This section determines the share of Ga replaced by Al for which GaAs (zinc blende) attains a band gap of 0.99 eV, to within 0.02 eV, using PBEsol calculations in VASP. It should be kept in mind that the runs are restricted to the settings 0, 25, 50, 75 and 100 %.

At 75 %, the first run gives a value of 1.05 eV. This is too high, and a single run does not show which way the setting should move, so a second run is made at 50 %. It gives 1.00 eV. This is close enough to the target to end the search, which took two runs in total.